Searching films that contain tin for a target surface energy

Among 13 films that contain tin, one with a surface energy of 0.583 J/m² (tolerance 0.040 J/m²) is wanted. Candidates are calculated singly with PET-MAD-S 1.6 in UPET 0.3.1.

The mean nearest-neighbour distance of each candidate is known from earlier calculations:

| candidate | crystal structure | film | mean nearest-neighbour distance (Å) |
|---|---|---|---|
| SnPbTeS(100) | Pmmn | 8.7 Å | 2.75 |
| SnP(110) | I4mm | 5.4 Å | 2.62 |
| Cs2SnI6(111) | Fm-3m | 20.0 Å | 3.15 |
| Ru2SnSeS2(010) | Pc | 18.1 Å | 2.36 |
| CuAg2Sn(100) | Pmmn | 7.1 Å | 2.81 |
| Sn4PbTe5(110) | I4/mmm | 12.9 Å | 2.97 |
| SnPb2TeSe2(010) | Imm2 | 12.4 Å | 2.86 |
| KSnAs(10-10) | P6_3mc | 3.6 Å | 2.80 |
| GeSn2C(11-20) | R3m | 5.8 Å | 2.19 |
| CuAgSn(001) | I4/mmm | 6.3 Å | 2.68 |
| ZnSnAs2(11-20) | P3m1 | 6.3 Å | 2.49 |
| Au9HgSn2(100) | C2 | 4.4 Å | 2.75 |
| Sn3PbO8(010) | Cmmm | 10.4 Å | 2.04 |

Previous results for films that contain tin show mean nearest-neighbour distance and surface energy moving in opposite directions in most cases, with a larger mean nearest-neighbour distance usually paired with a lower surface energy. This guides the selection. The first candidate is Sn4PbTe5(110), with a surface energy of 0.164 J/m². The result is below the target. We move to a smaller mean nearest-neighbour distance and try SnP(110) (2.62 Å), which gives 0.431 J/m². From a linear estimate, the target lies at a mean nearest-neighbour distance of about 2.42 Å. Among the candidates left, Ru2SnSeS2(010) is closest with 2.36 Å, giving 1.022 J/m². A linear estimate from the last two results points to a mean nearest-neighbour distance near 2.55 Å. The closest remaining candidate is ZnSnAs2(11-20), at 2.49 Å, with a result of 0.610 J/m². It is the crystal that was looked for, found after four runs.